The target is a strain normal to the plane of 1.5 % for ScAlO3 (Cm), with an accepted deviation of 0.2 %. The required biaxial strain in the (100) plane is found from a series of PBEsol calculations in VASP. No setting other than -1.5, -0.75, +0.75 and +1.5 % can be used in a run.

At +0.75 %, a value of −0.9 % is obtained in the first run.

The value obtained so far is too low. Since a crystal that is stretched in a plane usually gets thinner across it, the next run is made with −0.75 %, which gives 0.8 %.

A straight line through the last two runs reaches the target at about −1.37 %. The nearest available setting, −1.5 %, is used next and gives 1.6 %.

This result is accepted as within the tolerance, and the search is concluded.